### Finding the biaxial strain in the (0001) plane that gives Al4Se3S (P3m1) a chosen mean nearest-neighbour distance

The question here is at which biaxial strain in the (0001) plane the mean nearest-neighbour distance of Al4Se3S (P3m1) reaches 2.444 Å, to within 0.003 Å. We answer it with revPBE+D3(BJ) calculations in GPAW. Runs were not possible at arbitrary settings. We could use -3, -1.5, 0, +1.5 and +3 % and no others.

At 0 %, the starting point, the calculation yields 2.413 Å.
The result so far is too low. Since stretching a crystal usually moves its atoms apart, the next setting should lie on the side that corrects this, so we ran +3 %, which gave 2.443 Å.
That is close enough to the target of 2.444 Å, and no further runs were needed. In total the search took two runs.